This search looks for the share of Si replaced by Ge that gives SiO2 (P6_322) a lattice parameter c of 9.0949 Å ± 0.0300 Å. The runs are made with MACE-MPA-0+D3(BJ) in MACE. Results can be obtained at 0, 25, 50, 75 and 100 % only.

The first run, at 100 %, gives 9.2422 Å. The first run used an end setting. Its result is too high. So the remaining candidates all lie on one side. The run at 50 % comes next. It yields 8.9487 Å.

By a straight line through the last two results, the target lies at about 75 %. The nearest setting available is 75 %. There the result is 9.1001 Å. This is within the tolerance. The search ends.